Selecting among crystals of space group Pmm2 by Young's modulus

There are 12 crystals of space group Pmm2 to choose from. The aim is a Young's modulus of 242.9 GPa, within 10.0 GPa. Candidates are calculated one after the other with MACE-MPA-0 in MACE 0.3.16.

The table below gives the volume per atom for each candidate. These values come from earlier calculations.

```
candidate    volume per atom (Å³)
TaNb3P4                     15.51
Co2PdRuSi8                  14.24
Cd4Te2SeS                   32.16
AlIn3Sb2P2                  29.35
CeAuBiSb                    26.14
CoNi2Cu                     11.20
Mn2FeCo                     10.58
SrCaPI                      43.13
NbPtIrW                     15.66
MgZnHg2Se4                  28.12
Fe2CoNi                     11.54
Mn2Ni6Pd3Pt                 12.98
```

For crystals of space group Pmm2, earlier results link volume per atom and Young's modulus. When the volume per atom is larger, the Young's modulus is mostly lower. This guides the search.

Cd4Te2SeS is the first candidate. It gives a Young's modulus of 36.2 GPa. The result is too low. The search moves to a smaller volume per atom. The next candidate is Mn2Ni6Pd3Pt, at 12.98 Å³. It yields 201.6 GPa. The value is too low. We therefore choose a crystal with a smaller volume per atom. That crystal is Mn2FeCo, with 10.58 Å³. It gives 259.8 GPa. By a straight line through the last two results, the target lies near a volume per atom of 11.28 Å³. We take CoNi2Cu, whose volume per atom of 11.20 Å³ is closest among those left. It gives 221.0 GPa. This search did not find a suitable crystal. For the target of 242.9 GPa, the wanted volume per atom should lie between 10.58 Å³ and 11.20 Å³. This range follows from the results so far and from the rule used in the search. No candidate still to be tried falls in it. The closest result in four runs was 259.8 GPa, found for Mn2FeCo.